Determination of the strain along [001] under uniaxial stress at which AlIn2SbP2 (Imm2) attains a prescribed minimum direct gap

For AlIn2SbP2 (Imm2), the strain along [001] under uniaxial stress is sought at which the minimum direct gap amounts to 0.265 eV, with a tolerance of 0.009 eV. Calculations with PBEsol in VASP serve to find it. The settings open to calculation are restricted to -1, 0, +1 and +2 %.

At 0 %, the first run yields 0.290 eV. This exceeds the target, but one run alone does not reveal how the value responds to the setting. A second run at +2 % gives 0.201 eV. If the last two runs are joined by a straight line, the target is reached at about +0.6 %. The nearest setting that can be used is +1 %, where the value is 0.247 eV. Neither 0 % nor +1 % gives a result within the tolerance, even though these two neighbouring settings bracket the target of 0.265 eV. The closer of the two is +1 %, with 0.247 eV. By linear interpolation, the target would be met at about +0.6 %.